This example shows how to search for the pressure that brings the transverse speed of sound of LiNbO3 (R3c) to 3.84 km/s, within 0.02 km/s. Each run is a PBEsol calculation in VASP 6.6.1. We are limited to a fixed set of settings here, namely 0, 4, 8 and 16 GPa, so no other values can be chosen.

Our first calculation is at 0 GPa. The result is 3.79 km/s. As the first run was made at an end of the range and fell short, there is just one direction left to explore. Trying 8 GPa gives 3.96 km/s. Using a linear estimate based on the last two runs, the target should lie at about 2.4 GPa. We try 4 GPa, the nearest available setting, which gives 3.91 km/s. The search stops here without a setting that works. For 0 GPa and 4 GPa, which sit side by side among the available settings, the results lie either side of 3.84 km/s but both fall outside the tolerance. The better of the two is 0 GPa, at 3.79 km/s. A straight line between them crosses the target at about 1.7 GPa.